The target for CuScO2 (R-3m) is a lattice parameter a of 6.2162 Å, within 0.0300 Å. The setting to find is the share of Sc replaced by Y, and MACE-MPA-0 calculations in MACE are used for it. Calculations can be done at 0, 33.3, 66.7 and 100 % and at no other setting.

We start at 33.3 % and get 5.8181 Å. That is too low. One run alone does not tell which way to go, so the next is at 100 %. It gives 6.1979 Å. That is within the tolerance, so the search stops here.